Our question is this: which strain along [11-20] under uniaxial stress brings the transverse strain of Cd3HgS4 (P3m1) to -0.7 %, to within 0.1 %? To find out, we run calculations with PBEsol in VASP 6.6.1. One practical point before we go on: calculations can be done only at -2, -1, +1 and +2 %.

At -2 %, the first calculation gives 0.7 %. The value so far is too high. Since a crystal that is stretched in one direction usually shrinks across it, the next run uses +1 %, and it gives -0.4 %. If we draw a straight line through the last two results, it hits the target at about +1.8 %. We run the nearest available setting, +2 %, and get -0.7 %. That meets the target: at +2 %, the value is -0.7 %. We needed three runs to get here.